**Selecting a crystal by surface energy from films with (11-20) faces**

Among 15 films with (11-20) faces, we look for one whose surface energy equals 1.48 J/m², within 0.10 J/m², calculating one candidate after another with LDA in GPAW 26.7.0.

The table below collects the mean nearest-neighbour distance of the candidates from earlier calculations.

```
candidate,crystal structure,film,mean nearest-neighbour distance (Å)
TaNbC2(11-20),R-3m,6.3 Å,2.1016
NaNbSeS(11-20),P-6m2,8.5 Å,2.5181
NaAlSeS(11-20),R3m,9.0 Å,2.4334
GaInSb2(11-20),R3m,4.4 Å,2.6245
Sr2CaF6(11-20),P-3m1,7.9 Å,2.3176
Pb3TeSeS(11-20),P3m1,6.4 Å,2.7414
InAs(11-20),wurtzite,8.5 Å,2.5811
TlPb(11-20),R-3m,8.6 Å,3.2651
Ge2SnTe2Se(11-20),P3m1,4.1 Å,2.6590
Zn2SeS(11-20),P3m1,3.8 Å,2.2556
Ge3C(11-20),P3m1,5.3 Å,2.0724
ZnCu(11-20),R-3m,6.5 Å,2.4661
Ag3Ge(11-20),P-6m2,5.7 Å,2.6864
HfTiN2(11-20),P-6m2,9.0 Å,2.0660
MgGeO3(11-20),R-3,7.4 Å,1.8692
```

The search draws on earlier results for films with (11-20) faces, which show that a larger mean nearest-neighbour distance mostly comes with a lower surface energy.

First, we calculate ZnCu(11-20) and obtain 1.70 J/m².

This is too high, so the next candidate has a larger mean nearest-neighbour distance: NaNbSeS(11-20), at 2.5181 Å. It gives 1.44 J/m².

This meets the target of 1.48 J/m², and the search stops after two runs.